Which of 9 crystals of three elements has an effective electron mass of 0.50 mₑ, within 0.03 mₑ, is examined here with PBEsol in Quantum ESPRESSO, the effective electron mass being calculated for one candidate at a time.

Values of the minimum direct gap are available from earlier calculations for all candidates and are collected in the table below.

| candidate | structure | minimum direct gap (eV) |
|---|---|---|
| ZrCoAs | half-Heusler | 1.962 |
| YGaN2 | R-3m | 1.913 |
| CaZnSe2 | P3m1 | 1.360 |
| RbCdBr3 | cubic perovskite | 1.222 |
| ZrCdO3 | R-3 | 3.305 |
| Zr3HfO8 | I-42m | 4.139 |
| Zr3HfS8 | P-43m | 0.858 |
| MgP2O6 | P4_2/mnm | 2.684 |
| LaY3O6 | R3 | 4.460 |

For crystals of three elements, it is known from earlier results that the effective electron mass is mostly larger where the minimum direct gap is larger. This relation served as a guide in the search. Calculation of Zr3HfO8 as the first candidate yields 0.79 mₑ. The result lies above the target. Accordingly, ZrCdO3, whose minimum direct gap of 3.305 eV is smaller, is calculated next and gives 0.51 mₑ. This crystal is therefore the one that was sought, and the search was concluded after two runs.